The question is which of 15 films that contain cadmium reaches an electron affinity of 3.62 eV within 0.03 eV. Each candidate gets its own SCAN calculation in VASP 6.6.1. Before these calculations I relaxed the structures with PBE. Below is the band gap of each candidate, taken from earlier calculations.

```
candidate         crystal structure                     film  band gap (eV)
CdTe(10-10)                       –  12 Å, Te at the surface           1.42
ZnCdBrN(11-20)                  R3m                    3.5 Å           0.52
CdSiN2(11-20)                   R3m                    9.5 Å           0.49
CdSe(10-10)                       –   8 Å, Se at the surface           1.63
Cd2P3Cl(001)                   C2/c                   11.3 Å           0.23
Cd6Te5Se(10-10)                P31m                   20.8 Å           1.24
Cd5Te4S(11-20)                  R3m                    9.2 Å           1.62
Mg2ZnCdO4(11-20)               P3m1                    5.1 Å           1.96
Cd2SeS(10-10)                     –    8 Å, S at the surface           1.81
Cd2TeSe(10-10)                    –   8 Å, Te at the surface           1.24
Zn2Cd3TeSe4(010)                 Cm                    4.3 Å           2.34
CdS(10-10)                 wurtzite                   18.2 Å           1.61
MgCdSeS(11-20)                 P3m1                    8.4 Å           2.53
MgCdSe2(11-20)                 P3m1                    8.6 Å           2.44
BeCd2Se2S(010)                 Imm2                   12.3 Å           1.72
```

Among films that contain cadmium, a larger band gap has mostly gone with a smaller electron affinity in earlier results, so I let that guide which candidate to try.

1. The first candidate is CdTe(10-10), and its electron affinity comes out as 4.10 eV.
2. That is too high, so I take a crystal with a larger band gap: Zn2Cd3TeSe4(010), with 2.34 eV. It gives 3.60 eV.

So this is the one, found after two runs.